**Finding the share of P replaced by As at which AlGa3In2P6 (Cm) reaches a target density**

At which share of P replaced by As does the density of AlGa3In2P6 (Cm) reach 4.2 g/cm³, within 0.1 g/cm³? Calculations with MACE-MPA-0 in MACE 0.3.16 are used to find it. Calculations are limited to 0, 16.7, 50, 83.3 and 100 %.

A first calculation at 0 % yields 4.0 g/cm³. Because the first run sat at the edge of the range and its value was too low, the search can only move in one direction. 50 % is next and yields 4.5 g/cm³. A straight line through the last two runs reaches the target at about 20 %. The nearest available setting is 16.7 %, which gives 4.2 g/cm³. This matches the target within tolerance. Three runs in total.

The runs are summarized below in the order in which they were performed.

```
share replaced (%)  density (g/cm³)
0                               4.0
50                              4.5
16.7                            4.2
```